This section searches 9 crystals that contain arsenic for one with a cohesive energy of 5.1 eV/atom to within 0.1 eV/atom, calculating the cohesive energy of each candidate in turn with PBEsol in VASP. All structures had been relaxed with HSE06 before these calculations. For all candidates the mean atomic mass is available in advance, as listed below.

```
candidate          mean atomic mass (u)
BAs (wurtzite)                       43
AsNO (I2_12_12_1)                    35
B4AsP3 (Cm)                          26
ZnInAsTe (R3m)                       96
ZnAlAsSe (R3m)                       62
AlB2SbAs2 (P3m1)                     53
AlCdAsS (R3m)                        62
GaCdAsS (R3m)                        72
B2AsP (Cm)                           32
```

Earlier results for crystals that contain arsenic show that those with a higher mean atomic mass mostly have a lower cohesive energy. This guides the choice of candidates.

First, ZnInAsTe is calculated, giving 2.9 eV/atom. The result is too low. BAs, with a lower mean atomic mass of 43 u, follows and gives 5.1 eV/atom. This crystal satisfies the tolerance for the target value 5.1 eV/atom, which ends the search after two runs.